At which share of S replaced by Se does the density of WMo3S8 (Imm2) reach 7.00 g/cm³, within 0.09 g/cm³? We answer this with r2SCAN+D3(BJ) calculations in the unnamed code. The search is limited to 0, 12.5, 50, 75 and 100 %. Runs at other settings are not possible.

At 12.5 %, the first run gives 5.88 g/cm³. That is too low. We need a second point to see the trend and choose 0 %. The result is 5.63 g/cm³.

The linear estimate is about 68 %. We use 75 %, the nearest setting, and obtain 7.04 g/cm³. That is close enough to 7.00 g/cm³. The search stops after three runs.